Task: find the thickness of a film with (11-20) faces at which the band gap of BN (wurtzite) reaches 3.97 eV, within 0.01 eV. We answer this with PBE calculations in VASP. Only the settings 5.1, 7.7, 10.2 and 12.8 Å can be used for the runs.

At 10.2 Å, the first run gives 4.02 eV.

The value is too high. We do not yet know the direction. A second run at 12.8 Å gives 4.03 eV.

Wrong direction. We go to the other side, to 5.1 Å, and get 3.92 eV.

Between 5.1 Å and 10.2 Å the target must be crossed. So the next run is at 7.7 Å. This gives 3.97 eV.

That meets the target of 3.97 eV. No more runs are needed.